Using VASP 6.6.1 at the PBEsol level, we looked for a crystal among 15 crystals that contain niobium whose bulk modulus is 290.8 GPa, within 6.0 GPa, one calculation at a time.

From earlier calculations, the candidates have the following volumes per atom:

\begin{tabular}{lr}
\hline
candidate & volume per atom (Å³) \\
\hline
NbCoGe (half-Heusler) & 14.95 \\
TaNbN2 (Pc) & 10.65 \\
NbMoN (P3m1) & 12.77 \\
Ta3NbB4 (Pm-3m) & 11.90 \\
NbAlO4 (C2/c) & 9.39 \\
Nb2SiAs (P6\_3/mmc) & 17.13 \\
ZrNb3C2N2 (P3m1) & 11.03 \\
NbGaN2 (P3m1) & 12.34 \\
Nb2VB6 (R-3m) & 8.69 \\
NbMo (Cmmm) & 16.26 \\
NbCrC (P3m1) & 11.67 \\
NbGaO4 (Cmmm) & 10.89 \\
TiNb2B6 (R-3m) & 8.86 \\
NbSi3C4 (P3m1) & 11.23 \\
Ba2YNbO6 (Fm-3m) & 14.94 \\
\hline
\end{tabular}

Going by earlier results for crystals that contain niobium, candidates with a larger volume per atom should mostly have a lower bulk modulus, so the choice is made on that basis. Starting with NbCrC, we obtain 239.4 GPa. Below the target, hence a smaller volume per atom: NbAlO4, with 9.39 Å³, gives 232.7 GPa. For NbAlO4 the value went the wrong way despite the rule of thumb, which shows that the volume per atom does not decide everything. We carried on. Since the value falls short, we chose Nb2VB6, with a smaller volume per atom of 8.69 Å³, and obtained 298.8 GPa. Linearly, the target should lie at a volume per atom of about 8.77 Å³. The nearest remaining crystal is TiNb2B6 (8.86 Å³), which gives 292.4 GPa. That identifies the crystal sought, and no further candidates are needed.